**Searching crystals of space group R-3c for a wanted minimum direct gap**

Goal: a minimum direct gap of 1.05 eV, within 0.10 eV. Candidates: 13 crystals of space group R-3c. Method: PBE in VASP 6.6.1, one candidate per run. Each candidate's formation energy has been calculated before. The values are listed below.

```
candidate	formation energy (eV/atom)
AlBiO3	-2.06
Sr3CaPtO6	-2.33
AlInS3	-0.66
Rh2S3	-0.48
LaAlO3	-3.32
Rb3AgO2	-0.90
YCrO3	-2.77
Y2O3	-3.56
AlF3	-3.54
ScAlO3	-3.18
Rb3AuO2	-0.98
Sr4HfO6	-2.98
Rb3CuO2	-1.00
```

Earlier results for crystals of space group R-3c show that a higher formation energy mostly goes with a smaller minimum direct gap. This guides the choice.

1. We calculate YCrO3 first. It gives 1.63 eV.
2. This is too high. So the next crystal should have a higher formation energy. We take Sr3CaPtO6, with formation energy −2.33 eV/atom. It gives 2.30 eV.
3. The result for Sr3CaPtO6 moved away from the target. This goes against the rule of thumb. So formation energy is not all that counts. The search goes on. Since the result is too high, we choose a crystal with a higher formation energy. This is Rb3CuO2, at −1.00 eV/atom. Its result is 1.43 eV.
4. The result is above the target. Next: a crystal with a higher formation energy, namely AlInS3 (−0.66 eV/atom). Result: 1.06 eV.

The result is within the tolerance of the target. We have found the crystal.